This section follows a search for the pressure that brings the change in volume per atom of KI (rock salt) to -23.95 %, with a tolerance of 0.80 %, based on PBE runs in CP2K. Runs are available at 2, 4, 6 and 8 GPa and at no other settings, which means the setting in question can only be one of these.

A first calculation at 4 GPa yields -18.97 %.

As the result is too high and the direction of change is not yet known, the next run is placed at 6 GPa, which yields -23.83 %.

This lies within the tolerance, so the search ends here after two runs.